Which of 13 films that contain molybdenum has a density of states near the Fermi level of 0.24 states/eV per atom, within 0.02 states/eV per atom? The density of states near the Fermi level is computed one candidate at a time with LDA in GPAW. Each candidate's mean nearest-neighbour distance, from earlier calculations:

| candidate | crystal structure | film | mean nearest-neighbour distance (Å) |
|---|---|---|---|
| AgMo(110) | – | 9 Å, Ag at the surface | 2.644 |
| Mo3AsP2(10-10) | – | 8 Å, As at the surface | 2.377 |
| MoP(10-10) | NiAs type | 8.3 Å | 2.360 |
| NbMoAs2(100) | Imm2 | 6.7 Å | 2.500 |
| Nb2W3Mo2(100) | C2/m | 14.8 Å | 2.673 |
| TiMo(100) | Cmmm | 10.9 Å | 2.562 |
| WMoC2S2(010) | Cm | 5.6 Å | 1.891 |
| MoO2(001) | P4_2/mnm | 6.7 Å | 1.894 |
| MoSiAs(001) | – | 8 Å, As at the surface | 2.595 |
| MoSi2(001) | I4/mmm | 11.7 Å | 2.527 |
| PtMo(001) | – | 10 Å, Pt at the surface | 2.670 |
| PtMo2Ge(001) | – | 10 Å, Ge at the surface | 2.706 |
| TiMoSi4(110) | F222 | 4.0 Å | 2.516 |

Going by past results for films that contain molybdenum, those with a larger mean nearest-neighbour distance mostly show a higher density of states near the Fermi level, and the candidate is chosen accordingly.

Starting with MoSiAs(001): 0.69 states/eV per atom. Too high. A smaller mean nearest-neighbour distance should help, so MoO2(001) (1.894 Å) comes next and yields 0.24 states/eV per atom. That is the one, so no further candidates need to be checked.